### Thickness of a film with (001) faces as a means to set the work function of HfPtSi (Pnma)

For HfPtSi (Pnma), the work function is to reach 3.618 eV, within 0.030 eV. The thickness of a film with (001) faces needed for this is found with PBE calculations in GPAW 26.7.0. The calculations cover only the settings 3.8, 7.6, 11.3 and 15.1 Å.

The search starts at 15.1 Å. This gives 4.140 eV. Too high a result at the end of the range leaves only one direction open. The first run gave such a result. The next run therefore uses 7.6 Å. It yields 4.070 eV.

The direction was right, but the step was too small. A run further on, at 3.8 Å, gives 3.631 eV. This lies close enough to the target of 3.618 eV. The search stops after three runs.

The table below lists all runs in the order in which they were made.

```
thickness (Å)  work function (eV)
15.1                        4.140
7.6                         4.070
3.8                         3.631
```